Among 13 crystals that contain iron, the aim is to find one whose net spin moment per atom is 1.41 μB, within 0.07 μB. Each candidate is calculated in turn with r2SCAN using VASP.

For each candidate, the density of states near the Fermi level is already known from earlier calculations:

```
candidate           DOS within 0.2 eV of the Fermi level (states/eV per atom)
FePd3 (Cu3Au type)                                                       0.60
FeCoPdPt (Pmmm)                                                          0.45
SrYFe2O5 (P4/mmm)                                                        0.23
LaFeO3 (R-3c)                                                            0.20
Fe3Si (Cu3Au type)                                                       0.49
MnFeP (P-62m)                                                            0.30
FeNi3 (P4/mmm)                                                           0.98
Ba2FePbO6 (Fm-3m)                                                        0.13
FeS (rock salt)                                                          1.12
La2TiFeO6 (Fm-3m)                                                        0.25
Fe3Ni3Pt2 (P-4m2)                                                        0.71
Fe3CoNiPt (P4mm)                                                         0.92
Fe2Ni (CdI2 type)                                                        0.91
```

Among crystals that contain iron, a higher density of states near the Fermi level has mostly gone with a larger net spin moment per atom in earlier results, and the search uses this as a guide. Starting with FeS, the net spin moment per atom comes out at 2.00 μB. That is too high, so a crystal with a lower density of states near the Fermi level comes next: FePd3, whose density of states near the Fermi level is 0.60 states/eV per atom. It gives 1.12 μB. A linear estimate places the target at a density of states near the Fermi level of about 0.77 states/eV per atom. The nearest candidate still available is Fe3Ni3Pt2, with 0.71 states/eV per atom, and its result is 1.55 μB. The search ended without a match. Judging by the results so far and the rule that guided the search, the wanted crystal should have a density of states near the Fermi level between 0.60 states/eV per atom and 0.71 states/eV per atom, but none of the untried candidates falls in that range. The closest result was that of Fe3Ni3Pt2, at 1.55 μB.